### Se (P3_121): determination of the biaxial strain in the (0001) plane that yields a specified maximum zone-centre phonon frequency without LO shift

For Se (P3_121), the biaxial strain in the (0001) plane was sought at which the maximum zone-centre phonon frequency without LO shift equals 215.03 cm⁻¹ to within 0.50 cm⁻¹, using MACE with MACE-MPA-0+D3(BJ). Only the settings 0, +1, +2 and +3 % can be used for the runs.

The search was started at 0 %, where a value of 205.49 cm⁻¹ was obtained.
A value that was too low was obtained with the first run, which used an extreme setting. Settings on one side only are left to be tried. +2 % was run next and yielded 212.04 cm⁻¹.
A straight line through the last two runs reaches the target at about +2.9 %. The nearest available setting, +3 %, gave 215.03 cm⁻¹.
This is within the tolerance of the target, and the search was ended after three runs.